Task: among 10 crystals of space group I4/m that contain tellurium, find one with a maximum zone-centre phonon frequency without LO shift of 630 cm⁻¹, within 20 cm⁻¹. Each candidate is calculated separately with PET-OMat-S in UPET. The table below lists the volume per atom of every candidate, taken from earlier calculations.

```
candidate   volume per atom (Å³)
Sr2CoTeO6                 12.998
Al2TeSe4                  28.564
In2Te5                    36.887
Ag4TeSe5                  22.419
B2Te5                     28.723
Ba2CuTeSe6                29.345
Pb5TeS4                   28.817
Sr2PdTeO6                 13.792
Sr2CdTeS6                 25.671
Sr2MnTeO6                 13.500
```

To pick the next candidate, we use a trend seen in earlier results for crystals of space group I4/m that contain tellurium: a larger volume per atom mostly comes with a lower maximum zone-centre phonon frequency without LO shift. As a first candidate, Ag4TeSe5 gives 151 cm⁻¹. That is too low, so the next candidate should have a smaller volume per atom: Sr2CoTeO6, with 12.998 Å³. It gives 676 cm⁻¹. Drawing a straight line through the last two results gives a volume per atom of about 13.823 Å³. The closest remaining candidate is Sr2PdTeO6, at 13.792 Å³, which gives 627 cm⁻¹. Since the result lies within the tolerance, the search is over and this crystal is the one sought.